## Adjusting strain along a shortest lattice vector under uniaxial stress to reach a set minimum direct gap for MoS2 (single layer)

Task: find the strain along a shortest lattice vector under uniaxial stress at which the minimum direct gap of MoS2 (single layer) reaches 1.91 eV, within 0.01 eV. Calculations use PBEsol in CP2K. No settings other than -1.5, 0, +1.5 and +3 % can be run.

The first run, at 0 %, gives 1.83 eV. Since the value is too low and one run does not show the trend, the next run is at −1.5 %. Result: 1.91 eV. That meets the target of 1.91 eV within the set tolerance, so no further runs are needed.